For WSeS (P-6m2), we look for the biaxial strain in the (0001) plane that gives a volume per atom of 18.61 Å³ within 0.04 Å³, using PET-MAD-S 1.6+D3(BJ) calculations in UPET 0.3.1. The setup permits runs at -2.4, -1.6, -0.8 and 0 %. No intermediate or further settings enter the calculation.

We begin with a run at -0.8 %. It gives 19.07 Å³. So far the value is too high. We know that stretching a crystal usually gives it more volume. The next run therefore uses -2.4 % and returns 18.59 Å³. This is close enough to the target of 18.61 Å³, and the protocol ends after two runs.